**Biaxial strain in the (0001) plane and the maximum zone-centre phonon frequency without LO shift of Cu3TeS3Cl (R3m)**

We seek the biaxial strain in the (0001) plane at which Cu3TeS3Cl (R3m) has a maximum zone-centre phonon frequency without LO shift of 325.8 cm⁻¹, within 1.0 cm⁻¹. The answer comes from PBEsol calculations in VASP. The calculations can be done at 0, +1, +2 and +3 % only.

The first run, at +2 %, gives 333.8 cm⁻¹.

This is too high. One run does not show which way to go. So a second run is made at +1 %. It gives 343.0 cm⁻¹.

Drawing a straight line through the last two results gives about +2.9 %. The run at +3 %, the nearest setting, yields 326.2 cm⁻¹.

This is within the tolerance, and the search ends.